Computational search for a given formation energy in crystals of space group I4/mcm

The search concerns which of 10 crystals of space group I4/mcm has a formation energy of −0.1666 eV/atom to within 0.0200 eV/atom. Candidates are evaluated one by one using LDA in VASP. The following table lists the candidates together with their volume per atom, taken from earlier calculations.

```
candidate  volume per atom (Å³)
SnSe2                    24.161
Al2Pt                    15.791
Pd3Ge                    14.259
Al5Rh                    16.061
TlS                      24.203
TiSb2                    20.570
SrTiO3                   11.490
Ta2Si                    15.597
In2Cu                    18.462
V4MoSi3                  12.841
```

In previous results for crystals of space group I4/mcm, the volume per atom and the formation energy tend to rise together, so a larger volume per atom is taken to indicate a higher formation energy when candidates are selected. For In2Cu, chosen as the starting candidate, the formation energy is found to be −0.0182 eV/atom. A smaller volume per atom is sought next because the value is too high, and Al2Pt, with a volume per atom of 15.791 Å³, gives −0.7206 eV/atom. A larger volume per atom is sought next because the value is too low, and Al5Rh, with a volume per atom of 16.061 Å³, gives −0.4521 eV/atom. The wanted crystal could not be located among the candidates examined. It is inferred from the results and the governing rule that its volume per atom lies between 16.061 Å³ and 18.462 Å³, a range in which no untried candidate is found. Across the three runs performed, the closest value, −0.0182 eV/atom, was computed for In2Cu.